We need the biaxial strain in the (0001) plane that brings the volume per atom of SiGe2Sn (P3m1) to 26.160 Å³, within 0.060 Å³. Runs are made with PET-OMat-S in UPET. Results can be obtained only for -1.6, -0.8, 0, +0.8 and +1.6 %.

The first run is at -0.8 %. It gives 25.496 Å³. The last result was too low. The next step follows because stretching a crystal usually gives it more volume. It is +0.8 %, which gives 26.127 Å³. The result is close enough to 26.160 Å³. The search ends here, after two runs.